Question: which of these 8 crystals that contain aluminium reaches an effective hole mass of 0.527 mₑ, within 0.008 mₑ? We answer it with LDA in GPAW, one candidate per run. Structure relaxation was a separate step. It used another method, PBE+D3(BJ). Earlier calculations give the band gap of each candidate. The table lists them.

| candidate | structure | band gap (eV) |
|---|---|---|
| Al2GaIn3Se6 | Cm | 0.92 |
| AlHO2 | Cmc2_1 | 5.28 |
| AlGa4In3S8 | P3m1 | 0.99 |
| AlGaBN3 | P6_3mc | 1.75 |
| Al2TeSe | Cm | 0.83 |
| AlGaB2N4 | P-6m2 | 2.15 |
| Al2Ga5InS8 | P3m1 | 1.14 |
| AlGaIn4Se3S3 | Cm | 1.21 |

Which candidate comes next? For crystals that contain aluminium, earlier results help. A larger band gap there mostly means a larger effective hole mass. We start with Al2TeSe. Its effective hole mass comes out as 0.366 mₑ. This is too low. So we pick a crystal with a larger band gap: AlGaBN3, with 1.75 eV. It gives 0.523 mₑ. This is the crystal we were looking for.